This example shows how to search 13 crystals of space group P4/mmm for a density of 15.1 g/cm³, to within 0.5 g/cm³, by calculating the density of one candidate at a time with LDA in VASP.

The table below lists the mean atomic mass of each candidate, which is already known.

| candidate | mean atomic mass (u) |
|---|---|
| Al3Cu | 36 |
| ZrAl3N4 | 29 |
| TiNb | 70 |
| LiF | 13 |
| ZrIn | 103 |
| HfTaN2 | 97 |
| LiSc | 26 |
| NiPt | 127 |
| VPt | 123 |
| TiPd | 77 |
| LuSc | 110 |
| NaLiICl | 48 |
| ZrB | 51 |

For crystals of space group P4/mmm, earlier results suggest that the density is mostly higher where the mean atomic mass is higher. This is our guide in choosing the next candidate.

The first candidate is ZrAl3N4. Its density comes out as 5.1 g/cm³.

Too low. Following the rule of thumb, we move to a higher mean atomic mass and try LuSc (110 u), which gives 7.6 g/cm³.

We are below the target, so we go to NiPt, whose mean atomic mass is higher at 127 u. This gives 16.9 g/cm³.

The last two results define a straight line that reaches the target at a mean atomic mass of about 124 u. VPt, with 123 u, is the closest of the remaining crystals, and it gives 15.1 g/cm³.

This is within the tolerance, so this crystal is the one we were looking for.